Picking one of the crystals of space group P-3m1 by its minimum direct gap

Using HSE06@PBE in GPAW 26.7.0, the minimum direct gap of 10 crystals of space group P-3m1 is calculated one at a time until one comes to 1.19 eV, within 0.20 eV. The structures used here come from an earlier relaxation with PBEsol, not with the method used for these values. Here are the candidates with their mean atomic masses, which are known in advance:

```
candidate,mean atomic mass (u)
MgPb2SeS2,97.0
Rb2LiRhBr6,76.0
Rb2LiRhCl6,49.3
CsRbCl2,72.3
Al2GaN3,27.6
Hf2GeO6,58.4
LiSbTe2,96.0
HfSiO4,45.1
W2MoO9,50.6
Rb2LiRhF6,39.5
```

For crystals of space group P-3m1, earlier results suggest that the mean atomic mass and the minimum direct gap mostly move in opposite directions: a higher mean atomic mass tends to mean a smaller minimum direct gap. I chose the candidates with this in mind. First came CsRbCl2. Its minimum direct gap came out at 6.32 eV. Since the result is above the target, I moved to a higher mean atomic mass and took LiSbTe2 (96.0 u), which gave 1.12 eV. Since that is close enough to 1.19 eV, this crystal is the one the search was meant to find, and the search ends after two runs.